Which of the 16 point defects in crystals that contain selenium has a change in volume per atom within 0.10 % of 1.54 %? I calculated the candidates in turn with PBE+D3(BJ), using VASP.

Listed here is the distance to the site's neighbours of each candidate, as obtained in earlier calculations.

| candidate | crystal structure | defect | mean distance to neighbours (Å) |
|---|---|---|---|
| WMo3Se5S3 | P3m1 | 16.7% N | 2.0675 |
| ReSnSeS3 | P3m1 | Ta-doped, cell of 24 atoms | 2.5108 |
| Ga8Se5S3 | P3m1 | 12.5% Si | 2.3983 |
| Ga3InTeSe3 | P3m1 | P-doped, −0.75% biaxial strain in the (0001) plane, cell of 32 atoms | 2.3178 |
| Ti2Pt3Se10 | P-3m1 | 16.7% Al | 2.5518 |
| NbWTe2Se2 | P-6m2 | Ta-doped, cell of 24 atoms | 2.7771 |
| WMoTe2Se2 | P-6m2 | 25% Bi, +1.2% biaxial strain in the (0001) plane | 2.9477 |
| NbSeS | R3m | 25% P | 2.4391 |
| Sn3Se4S2 | P3m1 | Cl-doped, cell of 36 atoms | 2.7817 |
| GaIn3TeSe3 | P3m1 | 16.7% Ge | 2.6925 |
| WSe2 | P6_3/mmc | 6.25% Br, +1% biaxial strain in the (0001) plane | 2.6343 |
| ZrHfTeSeS2 | Pm | Sb-doped, cell of 24 atoms | 2.9157 |
| InSe | P-6m2 | 6.25% As | 2.6077 |
| In2SeS | P-6m2 | N-doped, cell of 32 atoms | 2.1597 |
| Sc2TeSe2 | R3m | 7.14% P, −1% biaxial strain in the (0001) plane | 2.4764 |
| Sn4Se7S | P3m1 | Te-doped, cell of 36 atoms | 2.9007 |

Among point defects in crystals that contain selenium, a larger distance to the site's neighbours has generally gone together with a larger change in volume per atom in earlier results. The selection here is guided accordingly. For the first candidate, NbSeS with 25% P, the change in volume per atom comes out as 0.58 %. Too low, so WSe2 with 6.25% Br was next, as its distance to the site's neighbours of 2.6343 Å is larger. The result was 0.05 %. Contrary to the expected trend, WSe2 with 6.25% Br took the result further from the target. The distance to the site's neighbours alone does not decide the outcome. Since the result is below the target, I chose a crystal with a larger distance to the site's neighbours, namely WMoTe2Se2 with 25% Bi (2.9477 Å), which gave 1.61 %. That matches the target of 1.54 %, so this crystal is the one looked for.